**Tuning the volume per atom of SiGe (zinc blende) by biaxial strain in the (110) plane**

I wanted to know at which biaxial strain in the (110) plane the volume per atom of SiGe (zinc blende) reaches 20.904 Å³, within 0.050 Å³. I answered this with calculations using MS2 in GPAW 26.7.0. My runs can be set up at -1.6, -0.8, 0, +0.8 and +1.6 % and nowhere else.

The first run, at 0 %, gives 21.395 Å³. So far the value is too high. Since stretching a crystal usually gives it more volume, I moved to -0.8 %, which gives 21.136 Å³. A straight line through the two latest runs points to about -1.52 %. The nearest available setting is -1.6 %, where I obtained 20.885 Å³. That result lies close enough to the target of 20.904 Å³, and the search stops after three runs.